Picking a crystal by its surface energy from films that contain magnesium

Which of 12 films that contain magnesium has a surface energy of 1.0 J/m², within 0.1 J/m²? The surface energy is calculated with PBEsol in GPAW, one candidate at a time.

The mean nearest-neighbour distance of each candidate is known from earlier calculations:

```json
[
  {"candidate": "MgCuSn(110)", "crystal structure": "half-Heusler", "film": "4.4 Å", "mean nearest-neighbour distance (Å)": 2.60},
  {"candidate": "MgTa2O6(001)", "crystal structure": "P4_2/mnm", "film": "18.4 Å", "mean nearest-neighbour distance (Å)": 1.94},
  {"candidate": "Ba2Mg(101)", "crystal structure": "I4/mcm", "film": "11.2 Å", "mean nearest-neighbour distance (Å)": 3.55},
  {"candidate": "MgHfTiO5(001)", "crystal structure": "C2/m", "film": "10.1 Å", "mean nearest-neighbour distance (Å)": 1.92},
  {"candidate": "MgZn4S5(100)", "crystal structure": "I-4", "film": "17.1 Å", "mean nearest-neighbour distance (Å)": 2.28},
  {"candidate": "MgSc2Al(110)", "crystal structure": "Heusler", "film": "9.7 Å", "mean nearest-neighbour distance (Å)": 2.94},
  {"candidate": "Li5Mg(10-10)", "crystal structure": "P-62m", "film": "18.3 Å", "mean nearest-neighbour distance (Å)": 3.01},
  {"candidate": "MgCdSeS(11-20)", "crystal structure": "P3m1", "film": "8.3 Å", "mean nearest-neighbour distance (Å)": 2.46},
  {"candidate": "MgZnO2(11-20)", "crystal structure": "R-3m", "film": "7.5 Å", "mean nearest-neighbour distance (Å)": 2.04},
  {"candidate": "MgS2(11-20)", "crystal structure": "R-3m", "film": "3.9 Å", "mean nearest-neighbour distance (Å)": 2.21},
  {"candidate": "MgBi(11-20)", "crystal structure": "WC type", "film": "9.1 Å", "mean nearest-neighbour distance (Å)": 3.01},
  {"candidate": "MgPb(100)", "crystal structure": "Pmma", "film": "13.3 Å", "mean nearest-neighbour distance (Å)": 3.17}
]
```

In earlier results for films that contain magnesium, mean nearest-neighbour distances and surface energies mostly move in opposite directions: a larger mean nearest-neighbour distance, a lower surface energy. The selection follows this trend.

The calculation for MgTa2O6(001), the first candidate, yields 2.2 J/m². The result is above the target. We move to a larger mean nearest-neighbour distance and take Li5Mg(10-10) (3.01 Å), which gives 0.5 J/m². Linear estimate: mean nearest-neighbour distance ≈ 2.70 Å. Closest remaining candidate: MgCuSn(110), at 2.60 Å. Result: 1.0 J/m². That is the crystal sought. Search complete after three runs.